Which biaxial strain in its plane gives W3MoSe6S2 (single layer) the wanted effective electron mass

Using PBEsol in VASP 6.6.1, I searched for the biaxial strain in its plane at which W3MoSe6S2 (single layer) has an effective electron mass of 0.36 mₑ, to within 0.02 mₑ. The available runs cover -1, 0, +1 and +2 % and nothing in between.

At +1 % the result is 0.39 mₑ. That is too high, and one run does not tell me which way to go, so I try 0 % next. It gives 0.50 mₑ. The last step went the wrong way, so I try +2 %, on the other side. It gives 0.35 mₑ. This result meets the target within the tolerance, and three runs were enough. An interpolation between the runs puts exactly 0.36 mₑ at about +1.75 %.